We want the biaxial strain in the (010) plane that brings the volume per atom of Ba2SrTi3O9 (Cmm2) to 12.02 Å³, to within 0.03 Å³. Calculations with PBEsol in Quantum ESPRESSO 7.5 are used to find it. In this workflow the setting can take the values -3.6, -2.4, -1.2 and 0 % and nothing in between.

The search begins with a run at 0 %, which gives 12.42 Å³. The current value is too high. Since stretching a crystal usually gives it more volume, the next setting has to lie on the side that corrects this, which is -1.2 %. It gives 12.21 Å³. A straight line through the last two runs reaches the target at about -2.3 %. The nearest setting available is -2.4 %, which gives 12.00 Å³. With that, the target is reached within the tolerance and the workflow stops.

The following table gives each run from the steps above, in the order in which they were made.

```
strain (%)	volume per atom (Å³)
0	12.42
-1.2	12.21
-2.4	12.00
```